The aim is to find the biaxial strain in the (0001) plane at which Zr2Hf2SnS10 (P-3m1) has a band gap of 1.02 eV within 0.01 eV, using r2SCAN+rVV10 calculations in VASP. Lattice parameters and atomic positions were fixed at the values from a PBE+D3(BJ) relaxation. Runs are available only at -0.75, 0, +0.75 and +1.5 %.

The search starts at 0 %, where the value is 1.05 eV. This is too high, and one run does not show which way to go, so a second run is made at −0.75 %. It gives 1.02 eV. This meets the target: at −0.75 %, the value is 1.02 eV, after two runs.